Adjustment of strain along [100] under uniaxial stress to reach a specified volume per atom for Li2TaNbO6 (C2/m)

The strain along [100] under uniaxial stress required for the volume per atom of Li2TaNbO6 (C2/m) to reach 11.736 Å³, within a tolerance of 0.020 Å³, is located by a series of PBEsol runs in VASP. No settings other than -2.4, -1.2, 0, +1.2 and +2.4 % were available for the calculations.

A value of 12.000 Å³ results from the initial calculation at +1.2 %. The current value was too high. Given that stretching a crystal usually gives it more volume, a run at 0 % was carried out, and 11.916 Å³ was found. A linear estimate from the last two runs places the target near −2.6 %, so the closest available setting, −2.4 %, is used next and yields 11.746 Å³. The target of 11.736 Å³ is thus met within the tolerance, and no further runs were required.